Question for this entry: at which pressure does the volume per atom of TiVSi4 (F222) come to 13.24 Å³ (within 0.02 Å³)? I answer it with PBE runs in VASP 6.6.1. The settings open to me are 0, 1.5, 3 and 6 GPa, and nothing else.

Run 1 at 1.5 GPa: 13.31 Å³. The current value is too high, and pressure lowers the volume per atom. That points me to 6 GPa, which came out at 12.97 Å³. Drawing a straight line through the last two points puts the target near 2.4 GPa. At 3 GPa, the nearest available, the result is 13.19 Å³. I have to stop without a match. The target of 13.24 Å³ falls between the results for 1.5 GPa and 3 GPa, and no setting lies between those two. Neither result is close enough. 3 GPa comes nearest, at 13.19 Å³. Interpolating linearly, the target would be reached at about 2.4 GPa.